### Selecting from crystals that contain europium by maximum zone-centre phonon frequency without LO shift

This search asks which of 11 crystals that contain europium has a maximum zone-centre phonon frequency without LO shift of 157.9 cm⁻¹, within 20.0 cm⁻¹. We calculate the maximum zone-centre phonon frequency without LO shift with MACE-MPA-0 in MACE 0.3.16, one candidate at a time. The table below shows the bulk modulus of each candidate, as found in earlier calculations.

```
candidate  structure  bulk modulus (GPa)
Eu2TeS        P4/mmm                  42
BaEuTi2O6     P4/mmm                 175
EuZnS2          R-3m                  65
CaEuTi2O6     P4/mmm                 180
SrEuTi2O6     P4/mmm                 177
EuZn2AlPt       Imm2                  65
Eu2ZnAl3        R-3m                  52
EuAl2GaAs       P3m1                  48
Eu3CdO4        Pm-3m                  96
EuAlPtGe2       Imm2                  84
EuGaRu2As       I4mm                  94
```

The search draws on a trend from earlier results: crystals that contain europium with a higher bulk modulus mostly have a higher maximum zone-centre phonon frequency without LO shift.

1. For SrEuTi2O6, the first candidate, the calculation yields 657.2 cm⁻¹.
2. That is too high, so the next candidate has a lower bulk modulus: Eu2TeS, at 42 GPa. It gives 154.0 cm⁻¹.

With 154.0 cm⁻¹, Eu2TeS meets the target of 157.9 cm⁻¹. The search takes two runs.